# Screening crystals of two elements for a target density

Among 12 crystals of two elements, the one with a density of 3.03 g/cm³, within 0.30 g/cm³, was sought by calculating one candidate after another with PBE in VASP 6.6.1. The candidates are listed below together with their mean atomic mass, known in advance.

```
candidate    structure  mean atomic mass (u)
La2O3            P-62m                    65
BeI        zinc blende                    68
SrTa         CsCl type                   134
B5O             P6/mmm                    12
Si2P          I4_1/amd                    29
OsSe4           P6/mmm                   101
K3C2            P4/mbm                    28
HfC3             Pm-3n                    54
HgH3            I4/mmm                    51
NbP2          P4_2/nnm                    52
Y3C2              Cmmm                    58
Si2Se             Pnnm                    45
```

Among crystals of two elements, a higher mean atomic mass has mostly gone along with a higher density in earlier results, which served as a guide in this search.

1. The first calculation, for OsSe4, gives a density of 7.47 g/cm³.
2. To bring the value down, the search moves to a lower mean atomic mass and takes HgH3 (51 u), which gives 9.48 g/cm³.
3. Contrary to the rule of thumb, HgH3 takes the value further from the target, which shows that the mean atomic mass does not decide everything, and the search continues. To bring the value down, the search moves to a lower mean atomic mass and takes B5O (12 u), which gives 2.72 g/cm³.
4. Drawing a straight line through the last two points gives a mean atomic mass of roughly 14 u for the target, and the nearest remaining candidate, K3C2 (28 u), yields 1.58 g/cm³.
5. The value for K3C2 runs counter to the rule of thumb and moves away from the target, so the mean atomic mass alone does not settle the matter, and the search continues. As the result falls short of the target, Si2Se, with a higher mean atomic mass of 45 u, is calculated next and gives 3.85 g/cm³.
6. The two most recent results, joined by a straight line, point to a mean atomic mass near 39 u, and Si2P, with 29 u the closest of those left, gives 2.96 g/cm³.

This is the crystal the search was looking for, so no further candidates were examined.